We seek the biaxial strain in the (0001) plane at which BN (P6_3/mmc) has a mean nearest-neighbour distance of 1.4369 Å, to within 0.0010 Å. The mean nearest-neighbour distance is calculated with LDA using ABINIT. Consider only -1.5, -1, -0.5 and 0 %, since runs at any other setting are not possible here.

The run at -1 % returns 1.4222 Å.
With the value too low, the next setting is chosen on the side indicated by the fact that stretching a crystal usually moves its atoms apart. This is -0.5 %, and the result is 1.4293 Å.
From the last two runs, a linear estimate gives +0.04 %. The run at the nearest setting, 0 %, yields 1.4365 Å.
The value is accepted. In total, three runs were made.